Question: which of 15 films with (100) faces has an ionisation energy of 3.326 eV, within 0.200 eV? We calculate the ionisation energy one candidate at a time, using r2SCAN in VASP 6.6.1. All calculations start from structures relaxed with LDA. For each candidate, the band gap is known from earlier calculations. The table lists these values.

```
candidate     crystal structure              film  band gap (eV)
Bi2Se3(100)                Pnma            17.5 Å            1.2
ZrHfO4(100)                Pmmn             7.1 Å            4.0
SiSn(100)                  Pmma  16.6 Å, H-capped            0.8
NaAlSi(100)              P4/nmm             8.1 Å            0.2
Si3Ge(100)                 C2/m  18.9 Å, H-capped            1.0
SiGeO4(100)             P-42_1m             8.5 Å            3.8
TiSnO4(100)               I-4m2             5.7 Å            2.5
Ga2S3(100)                 Imm2            12.6 Å            2.3
Al3As2P(100)              I-4m2             9.9 Å            1.1
ZrO2(100)                Pca2_1             5.2 Å            4.2
Mg2ZnO3(100)             P2_1/m             5.1 Å            1.4
SnO2(100)              I4_1/amd             6.0 Å            1.8
CuAsS(100)                 Pnma             5.6 Å            0.5
GaTlSe2(100)             I4/mcm            15.6 Å            0.8
YSc5N6(100)                C2/m             9.6 Å            0.6
```

We pick candidates using earlier results for films with (100) faces. In that group, band gaps and ionisation energies mostly rise together. First up is SnO2(100), with an ionisation energy of 6.739 eV. The result is above the target. The next candidate should have a smaller band gap. We take CuAsS(100), whose band gap is 0.5 eV, and get 4.586 eV. Too high. We move to a smaller band gap and try NaAlSi(100) (0.2 eV). The result is 3.420 eV. This crystal matches the target within the tolerance. The search is done.